We searched 8 crystals that contain tellurium for one with a c-axis lattice thermal conductivity at 300 K of 2.6 W/(m K) (within 0.2 W/(m K)). Candidates were calculated one after another with PBEsol in VASP.

The table below lists the Debye temperature of each candidate, taken from earlier calculations.

| candidate | elastic Debye temperature (K) |
|---|---|
| Cd3Te2Se (I-4m2) | 166.02 |
| TeO3 (R-3c) | 576.61 |
| Cd2TeSe (P-4m2) | 169.30 |
| InAgHg2Te4 (I-42m) | 148.12 |
| Al2HgTe4 (I-4) | 182.22 |
| KInTe2 (I4/mcm) | 155.78 |
| MgZnTe2 (P3m1) | 194.17 |
| MgZn2Te3 (I-4m2) | 206.42 |

We used a trend from earlier results for crystals that contain tellurium: those with a higher Debye temperature mostly have a higher c-axis lattice thermal conductivity at 300 K.

The search began with Cd3Te2Se. Its c-axis lattice thermal conductivity at 300 K was 3.6 W/(m K).

Since the result was too high, we chose KInTe2, with a lower Debye temperature (155.78 K). Its result was 2.5 W/(m K).

This crystal met 2.6 W/(m K), which ended the search after two runs.